We look for the pressure that brings the Fermi velocity of Ir (fcc) to 7.530 ×10⁵ m/s (tolerance 0.009 ×10⁵ m/s), calculating with RPBE in Quantum ESPRESSO. Calculations can be done at 0, 1.5, 3 and 4.5 GPa and at no other setting.

The search begins at 0 GPa, with a result of 7.414 ×10⁵ m/s. Too low on the first run, at the edge of the range. Only one direction is left to search. With 3 GPa, the result is 7.508 ×10⁵ m/s.

The direction is right but the step was too short. Going further, to 4.5 GPa, gives 7.554 ×10⁵ m/s. No available setting hits 7.530 ×10⁵ m/s. It lies between the results of the neighbouring settings 3 GPa and 4.5 GPa, and both miss the tolerance. Closest is 3 GPa at 7.508 ×10⁵ m/s. By linear interpolation, the target would be reached at about 3.7 GPa.